**Searching crystals that contain barium for a target minimum direct gap**

Which of 10 crystals that contain barium has a minimum direct gap of 5.362 eV, within 0.200 eV? We calculate the minimum direct gap for one candidate at a time, with DD-RSH-CAM in VASP 6.6.1. The atom positions and cell shapes come from an earlier relaxation with r2SCAN.

The mean atomic mass of every candidate is already known. The table lists it.

```
candidate,mean atomic mass (u)
Ba2SiO4 (I4/mmm),52
Ba2SrO3 (Cmcm),68
BaMg2P2 (P-3m1),50
Ba2Na4SrCaBi4 (C2/m),111
Ba2SeS (R-3m),96
BaMoO4 (I4_1/a),50
BaMg2As2 (P-3m1),67
BaHfAs2O8 (P-3m1),49
Ba3HfSnO7 (I4mm),68
BaSrScNbO6 (R3),46
```

The choice follows a trend seen in earlier results for crystals that contain barium. In these crystals, the minimum direct gap mostly falls as the mean atomic mass rises. A higher mean atomic mass usually means a smaller minimum direct gap.

Ba2SeS comes first. It gives 3.701 eV. The result is below the target. We turn to a crystal with a lower mean atomic mass: Ba2SrO3, at 68 u. Its result is 5.387 eV. The result is within the tolerance of the target value. This crystal is the answer.